# Finding a crystal with a chosen formation energy among crystals of space group R3m

Which of 12 crystals of space group R3m has a formation energy of -0.77 eV/atom, within 0.03 eV/atom? The formation energy is calculated with r2SCAN+D3(BJ) in the unnamed plane-wave code, one candidate at a time. The table below lists the candidates with their mean atomic mass, which is already known.

| candidate | mean atomic mass (u) |
|---|---|
| Zn2Hg2TeSe2S | 106 |
| HfTiSi | 85 |
| ReSeS | 99 |
| WTeS | 114 |
| NbTeS | 84 |
| AlAgSeS | 61 |
| ZnAl3GaCdO8 | 33 |
| Hg5Te2Se2S | 145 |
| HfTiC | 79 |
| CSO | 20 |
| GaHgSbTe | 130 |
| Sc4TeSeC2 | 51 |

Among crystals of space group R3m, a higher mean atomic mass mostly goes with a higher formation energy, according to earlier results. This helps us choose the next candidate.

Starting with WTeS, we find a formation energy of -0.48 eV/atom. Since the value is too high, we look for a lower mean atomic mass. ReSeS, at 99 u, gives -0.27 eV/atom. Contrary to the rule of thumb, ReSeS takes us further from the target. Other factors besides the mean atomic mass must play a role, and we carry on. We are above the target, so we move to AlAgSeS, with a lower mean atomic mass of 61 u. Its result is -0.67 eV/atom. From a straight line through the last two results we estimate a mean atomic mass of 52 u. The nearest candidate left is Sc4TeSeC2, with 51 u, giving -0.76 eV/atom. That matches the target of -0.77 eV/atom, and the search is complete.